**Screening crystals of three elements by Young's modulus**

The question is which of 12 crystals of three elements has a Young's modulus of 229.29 GPa, to within 7.00 GPa. The Young's modulus is calculated for one candidate at a time with UPET at the PET-OMat-S level. Previous calculations provide the volume per atom for all of the candidates. These values are given below.

| candidate | structure | volume per atom (Å³) |
|---|---|---|
| In5Sb4P | R3m | 34.47 |
| Cd3CoS4 | Amm2 | 24.02 |
| BaTiGa4 | P6/mmm | 22.19 |
| Hf5NbB4 | P4/m | 14.32 |
| FeCoB | Ima2 | 8.87 |
| Ti3SeS2 | P-6m2 | 15.70 |
| MgTiPt2 | P4/mmm | 15.85 |
| Ge5Sn2Pb3 | I-4m2 | 32.09 |
| InNiSn | half-Heusler | 20.17 |
| In2SbAs | Pmn2_1 | 32.94 |
| AlCuAg | half-Heusler | 17.27 |
| ZnInPt | Imma | 17.84 |

In earlier results for crystals of three elements, the volumes per atom and Young's moduli have mostly moved in opposite directions, a larger volume per atom usually meaning a lower Young's modulus. The selection follows this pattern. The first candidate is MgTiPt2, whose Young's modulus comes out at 131.81 GPa. To raise the result, a candidate with a smaller volume per atom is needed, and FeCoB (8.87 Å³) is calculated next, giving 314.51 GPa. Of the candidates not yet calculated, Hf5NbB4, with a volume per atom of 14.32 Å³, lies nearest to the linear estimate of 12.13 Å³. It gives 225.36 GPa. This is the crystal that was sought, and the search ends after three runs.